For NaF (rock salt), we look for the pressure at which the band gap equals 11.13 eV to within 0.02 eV. Each run uses G0W0@PBEsol in VASP. All crystals entered the calculations in structures previously relaxed with PBEsol. The setting can take the values 0, 1.5, 3 and 4.5 GPa, and runs at intermediate settings are not possible.

Starting from 0 GPa, the calculation returns 10.65 eV. Run one was made at the edge of the available settings. Its value was too low, which leaves settings on one side only. Setting 3 GPa comes next and gives 10.99 eV.

The straight line through the last two results meets the target at roughly 4.2 GPa. Running at the nearest setting, 4.5 GPa, gives 11.14 eV. This is within the tolerance, so the search stops here.